Screening of crystals of three elements for a target bulk modulus

Among 12 crystals of three elements, one with a bulk modulus of 64 GPa, within 6 GPa, is sought. The bulk modulus is calculated for one candidate at a time at the SevenNet-0+D3(BJ) level with SevenNet. Earlier calculations provide the mean nearest-neighbour distance of every candidate, and these values are collected below.

| candidate | structure | mean nearest-neighbour distance (Å) |
|---|---|---|
| Ga8Se7S | P3m1 | 2.447 |
| GaSBr | Pmmn | 2.437 |
| SnSiO4 | R-3m | 1.737 |
| GaCuS2 | Amm2 | 2.269 |
| BaInAs | P3m1 | 2.977 |
| ScTaO4 | P2_1 | 2.028 |
| W4Te3Se5 | P3m1 | 2.603 |
| AlInO3 | R3 | 1.953 |
| Sc2CdO4 | spinel | 2.135 |
| TaCuO3 | R-3c | 1.993 |
| GeSn2Se6 | P-31m | 2.614 |
| Bi4Se3S3 | C2/m | 2.814 |

In previous results for crystals of three elements, the mean nearest-neighbour distance and the bulk modulus tend to move in opposite directions, so a larger mean nearest-neighbour distance is taken to indicate a lower bulk modulus when candidates are selected. The search begins with Sc2CdO4, for which a bulk modulus of 140 GPa is calculated. The value exceeds the target, so a candidate with a larger mean nearest-neighbour distance is chosen. For W4Te3Se5 (2.603 Å), 55 GPa is obtained. Since this result is too low, a crystal with a smaller mean nearest-neighbour distance is selected next: Ga8Se7S, with 2.447 Å, which gives 26 GPa. Contrary to expectation, the result for Ga8Se7S departs further from the target. The mean nearest-neighbour distance thus provides only a partial guide, and the search goes on. A smaller mean nearest-neighbour distance is sought next because the value is too low, and GaCuS2, with a mean nearest-neighbour distance of 2.269 Å, gives 67 GPa. This result is within the tolerance, so this crystal was identified as the one sought.